Finding the biaxial strain in the (0001) plane that gives SiGe (P3m1) a chosen mean nearest-neighbour distance

For SiGe (P3m1), the question is which biaxial strain in the (0001) plane brings the mean nearest-neighbour distance to 2.389 Å, within 0.001 Å. Runs with Tersoff in LAMMPS 22 Jul 2025 settle it. For this question the available settings are -0.75, 0, +0.75 and +1.5 %, and the answer must be drawn from among them.

The first run, at 0 %, gives 2.383 Å. The value so far is too low. Since stretching a crystal usually moves its atoms apart, the next setting lies on the side that corrects this, and it is +1.5 %. It gives 2.394 Å. Drawing a straight line through the last two results, we expect the target at about +0.82 %. The closest setting we can use is +0.75 %. It gives 2.389 Å. The result meets the target of 2.389 Å within the tolerance, which ends the search after three runs.